# A search among crystals that contain selenium for a specified density

Among 14 crystals that contain selenium, a crystal with a density of 5.371 g/cm³, within 0.080 g/cm³, is sought. The candidates are calculated individually with r2SCAN in the unnamed code.

Each candidate is listed below together with its known mean atomic mass.

```
candidate            mean atomic mass (u)
MgZnTeSe (Cc)                          74
Cd6Se5S (P3m1)                         92
In2Se3 (Pnma)                          93
NiAg2GeSe4 (Pmn2_1)                    83
ZnPb2Se2S (I-4m2)                     112
NbVSe4 (Pmma)                          77
In2Cu2TeSeS2 (P1)                      78
GaAgSiSe4 (I-4)                        75
InCuSeS (P1)                           72
Zr4Se5S3 (P1)                          71
Sn2Pb3Se5 (R-3m)                      125
Cs2TeSeO8 (I-4m2)                      50
GeSn5Se6 (C2/m)                        95
Mg2Cd2HgTeSe4 (C2)                     92
```

Earlier results for crystals that contain selenium show that those with a higher mean atomic mass mostly also have a higher density. This relation guides the choice of the next candidate. The first candidate is MgZnTeSe, with a density of 4.451 g/cm³. Since the value falls short of the target, the next candidate has a higher mean atomic mass. This is Cd6Se5S (92 u), which yields 5.392 g/cm³. This crystal therefore meets the requirement, and the search concludes after two runs.